The question here is at which pressure the density of Na6GeS (P-6m2) reaches 2.25 g/cm³, to within 0.02 g/cm³. We answer it with PBE calculations in GPAW. Only the settings 0, 1, 2 and 4 GPa are available for runs.

At 0 GPa, the first value obtained is 1.93 g/cm³.

The current value is too low. It is known that pressure raises the density, so 2 GPa is the sensible next step. The run at 2 GPa gives 2.11 g/cm³.

From a straight line through the last two runs, the target should lie near 3.6 GPa. A run at 4 GPa, the nearest setting on offer, gives 2.26 g/cm³.

This meets the target of 2.25 g/cm³ within the tolerance, so no further runs are needed.